Goal: pick, from 9 crystals that contain cobalt, a crystal with a density of states near the Fermi level of 0.39 states/eV per atom within 0.02 states/eV per atom. The density of states near the Fermi level comes from PBE runs in VASP, one candidate at a time.

Earlier calculations supply the mean nearest-neighbour distance for every candidate. The table collects these values.

```
candidate   structure  mean nearest-neighbour distance (Å)
AlCo             P2/m                                2.459
MnCo2RuGe2      P-3m1                                2.473
Co2PbCO          Fmmm                                2.027
FeCo2       CdI2 type                                2.480
YVCoAu           Amm2                                2.489
CoRu5Mo2         Amm2                                2.656
CoRu4           P-3m1                                2.596
Ga2Co3Ag3        Pmmm                                2.596
GaCoCuAs       Pmn2_1                                2.361
```

Among crystals that contain cobalt, those with a larger mean nearest-neighbour distance mostly have a higher density of states near the Fermi level, according to earlier results. We use this to choose the next candidate.

We start with AlCo, which gives 0.66 states/eV per atom.

Above target. Next comes GaCoCuAs, with a smaller mean nearest-neighbour distance (2.361 Å), and the result is 0.40 states/eV per atom.

This crystal meets the target of 0.39 states/eV per atom, so the search ends after two runs.